Target: a minimum direct gap of 3.297 eV ± 0.004 eV for La2SO2 (P-3m1), by adjusting the biaxial strain in the (0001) plane. Calculations: optB86b-vdW, VASP 6.6.1. Only the settings 0, +1.5, +3 and +4.5 % are available for runs.

A first run at 0 % yields 3.165 eV. +1.5 % is tried next and gives 3.235 eV. It was the only direction left, because the first run used an extreme setting and its value was too low. The last two runs, joined by a straight line, point to about +2.8 %. The closest setting we can use is +3 %, giving 3.295 eV. This matches the target of 3.297 eV within tolerance. The search stops after three runs.